Screening crystals that contain antimony by isotopically pure lattice thermal conductivity at 300 K

Which of 11 crystals that contain antimony has an isotopically pure lattice thermal conductivity at 300 K of 14 W/(m K), within 1 W/(m K)? Candidates are calculated one by one with r2SCAN in VASP.

Earlier calculations supply Debye temperature for all candidates, listed below.

```
candidate,structure,elastic Debye temperature (K)
Al2GaSbAs2,P3m1,339.85
AlGa2SbAs2,P3m1,328.67
Ga4SbAs3,P-43m,323.98
InSb,zinc blende,203.57
InAlSb2,R3m,242.98
GaAlSb2,R3m,278.82
In4SbP3,P-43m,269.82
GaB2SbAs2,P3m1,461.03
AlIn2Sb3,P3m1,228.26
KMgSb,P4/nmm,233.04
AlGaIn2Sb4,P-4m2,237.82
```

The choice follows a trend seen before in crystals that contain antimony. A higher Debye temperature there mostly means a higher isotopically pure lattice thermal conductivity at 300 K.

The first crystal calculated is AlGa2SbAs2, with an isotopically pure lattice thermal conductivity at 300 K of 27 W/(m K).

This is too high, so a crystal with a lower Debye temperature comes next: In4SbP3, whose Debye temperature is 269.82 K. It gives 20 W/(m K).

Straight-line estimate for Debye temperature: 219.38 K. Of the remaining crystals, AlIn2Sb3 (228.26 K) comes closest. Result 14 W/(m K).

This crystal is the one the search was looking for.